At which biaxial strain in the (0001) plane does AlGa4As4P (R3m) attain a mean nearest-neighbour distance of 2.440 Å, within 0.002 Å? GFN1-xTB calculations in tblite address this. Runs are available at -2, -1, 0, +1 and +2 % and at no intermediate values.

The first run, at 0 %, gives 2.456 Å. Because stretching a crystal usually moves its atoms apart, a result that is too high points to -2 % as the next setting. This run gives 2.435 Å. The target lies between the results at -2 % and 0 %, so -1 % is tried next. It gives 2.447 Å. The search ends without a match. Results for -2 % and -1 %, which are adjacent settings, bracket the target of 2.440 Å, but both fall outside the tolerance. Of the two, -2 % comes closest at 2.435 Å. Linear interpolation places the target near -1.6 %.